The aim is to find, among 10 sheets that contain vanadium, one with a work function of 4.5 eV to within 0.1 eV. I compute the work function for one candidate at a time using PBE+D3(BJ) in GPAW 26.7.0.

I start from the mean nearest-neighbour distance values of the candidates, known from earlier calculations and collected in the following table.

```
candidate          form  mean nearest-neighbour distance (Å)
Hf2VSe6    single layer                                 2.59
VSbSe4         2 layers                                 2.52
VOF        single layer                                 1.97
VPtTe2Se2      2 layers                                 2.52
VCl3       single layer                                 2.37
VSn2Se3S3      2 layers                                 2.51
VTe2           3 layers                                 2.67
Zr2HfVSe8  single layer                                 2.60
VTeSe          4 layers                                 2.55
VAlTe4         2 layers                                 2.72
```

I guide the selection by a trend seen in earlier results for sheets that contain vanadium: a larger mean nearest-neighbour distance mostly comes with a smaller work function.

A first calculation for VTeSe yields 4.8 eV. Since the value is too high, the next candidate should have a larger mean nearest-neighbour distance. I take VTe2 (2.67 Å), which yields 4.6 eV. The value agrees with 4.5 eV within the tolerance, so this crystal is the answer to the search.